Using Quantum ESPRESSO with PBE, we search for the share of S replaced by Se that brings the formation energy of Rb4MoS4 (P-43m) to -0.8354 eV/atom within 0.0030 eV/atom. No setting other than 0, 25, 50, 75 and 100 % can be sampled.

The first run, at 25 %, gives -0.8642 eV/atom. With the result below the target and only one point available, a run at 0 % tests the direction. It returns -0.8789 eV/atom. A straight line through the last two runs reaches the target at about 74 %. The nearest available setting, 75 %, gives -0.8358 eV/atom. This value falls inside the tolerance, which concludes the search.